Target: an elastic constant C44 of 28.66 GPa, within 1.00 GPa, among 12 crystals that contain phosphorus. Candidates are calculated one at a time with MACE-MPA-0 in MACE. Earlier calculations give the following values of formation energy for the candidates.

\begin{tabular}{lrr}
\hline
candidate & structure & formation energy (eV/atom) \\
\hline
Sn3P4 & P-43m & 0.0561 \\
In3AsP2 & P3m1 & -0.2322 \\
AlGa3In4P8 & P3m1 & -0.3276 \\
In4AsP3 & R-3m & -0.0065 \\
Al4SbAsP2 & R3m & -0.4301 \\
Mn3Co3AsP2 & P-62m & -0.5044 \\
In6SbAs4P & R3 & -0.2223 \\
Ga2SbP & P-4m2 & -0.2456 \\
Ga3SbAsP & P3m1 & -0.2663 \\
Ga4InP5 & R3m & -0.3685 \\
Ga5As2P3 & R3m & -0.3927 \\
LaMgPO & R-3m & -2.1112 \\
\hline
\end{tabular}

The choice relies on earlier results for crystals that contain phosphorus: where the formation energy is higher, the elastic constant C44 is mostly lower.

1. First candidate: AlGa3In4P8. Its elastic constant C44 is 31.83 GPa.
2. A candidate with a higher formation energy should bring the value down. The next one is In6SbAs4P, whose formation energy is −0.2223 eV/atom, and it gives 19.37 GPa.
3. Below target. Ga3SbAsP, whose formation energy is lower at −0.2663 eV/atom, gives 27.96 GPa.

This crystal satisfies the search for 28.66 GPa. Total: three runs.